# The biaxial strain in the (001) plane required for a given strain normal to the plane of Ba2ZrTiO6 (Amm2)

This entry determines the biaxial strain in the (001) plane at which Ba2ZrTiO6 (Amm2) attains a strain normal to the plane of -0.9 %, within a tolerance of 0.2 %. The calculations use PET-OMat-S and were run in UPET. Calculations can be performed only at the following settings: -3, -1.5, +1.5 and +3 %.

At +3 %, the starting point, the result is -1.8 %. At this stage the result is too low. It is known that a crystal that is stretched in a plane usually gets thinner across it, and the search therefore moves to +1.5 %, where the value is -0.9 %. The deviation from the target is within the tolerance, and the search ends here.